This search addresses the pressure at which Si11Sn (Cm) attains a volume per atom of 21.503 Å³ (tolerance 0.100 Å³), using VASP 6.6.1 at the r2SCAN level. Only the settings 0, 2, 4, 6 and 8 GPa were accessible to the calculations.

A value of 21.043 Å³ results from the initial calculation at 8 GPa. 4 GPa was tried next, because the value so far was too low and pressure lowers the volume per atom. It gave 21.898 Å³.

From a straight line through the two most recent results, the target is expected at about 5.8 GPa. At 6 GPa, the nearest available setting, 21.451 Å³ is obtained. With this value, the target of 21.503 Å³ is reached within the tolerance after three runs, and the search was stopped.

The calculations described above are collected below, ordered as they were performed.

| pressure (GPa) | volume per atom (Å³) |
|---|---|
| 8 | 21.043 |
| 4 | 21.898 |
| 6 | 21.451 |